Selecting from crystals of space group P-6m2 by minimum direct gap

Task: among 8 crystals of space group P-6m2, find one whose minimum direct gap is 1.3 eV, within 0.1 eV. The minimum direct gap comes from WC calculations in Quantum ESPRESSO, done one at a time. The crystal structures were relaxed beforehand with r2SCAN.

The mean atomic mass is already known for every candidate:

```json
[
  {"candidate": "Al2AgAuO4", "mean atomic mass (u)": 52.85},
  {"candidate": "BaSrPt2O6", "mean atomic mass (u)": 71.11},
  {"candidate": "YSc2AlO6", "mean atomic mass (u)": 30.18},
  {"candidate": "Sc5Al3N8", "mean atomic mass (u)": 26.11},
  {"candidate": "Sc2AlBiO6", "mean atomic mass (u)": 42.19},
  {"candidate": "HgPb5S6", "mean atomic mass (u)": 119.08},
  {"candidate": "Al2CuAgO4", "mean atomic mass (u)": 36.17},
  {"candidate": "Sc2AlGaO6", "mean atomic mass (u)": 28.26}
]
```

The search relies on a trend seen in earlier results for crystals of space group P-6m2. Those with a higher mean atomic mass mostly have a smaller minimum direct gap.

The first candidate is Al2CuAgO4. Its minimum direct gap comes out as 1.9 eV. Since the value is too high, Al2AgAuO4 is chosen next for its higher mean atomic mass, 52.85 u. It gives 1.8 eV. The value lies above the target, so the next candidate needs a higher mean atomic mass. BaSrPt2O6, with 71.11 u, gives 1.9 eV. The value for BaSrPt2O6 moved the wrong way. The rule of thumb based on the mean atomic mass is only a guide, and the search continues. Since the value is too high, HgPb5S6 is chosen next for its higher mean atomic mass, 119.08 u. It gives 1.3 eV. That matches the target of 1.3 eV, so this is the crystal sought. The search stops here.